To locate the biaxial strain in its plane that brings the minimum optical phonon frequency of CoCl2 (single layer) to 145.2 cm⁻¹ (tolerance 1.0 cm⁻¹), we carried out a series of MACE-MPA-0 calculations with MACE. Calculations are available only at the following settings: 0, +1.2, +2.4 and +3.6 %.

We began at +2.4 %, which yields 134.9 cm⁻¹. As the result lies below the target and a single run does not indicate which way to proceed, we tried 0 %, which gives 144.7 cm⁻¹. With the target of 145.2 cm⁻¹ reproduced within the tolerance, the search is complete.